Share of Ge replaced by Sn and the volume per atom of GeS2 (I-42d)

At which share of Ge replaced by Sn does the volume per atom of GeS2 (I-42d) equal 23.4 Å³, within 0.2 Å³? The question is answered by PBEsol calculations in VASP 6.6.1. No settings other than 0, 25, 50, 75 and 100 % are accessible to calculation.

The first run, at 50 %, gives 25.4 Å³.

Since the value is too high and its dependence on the setting is not yet known, a further run is made at 0 %. It gives 23.3 Å³.

As this is within the tolerance of the target value, no further runs were made. The search required two runs.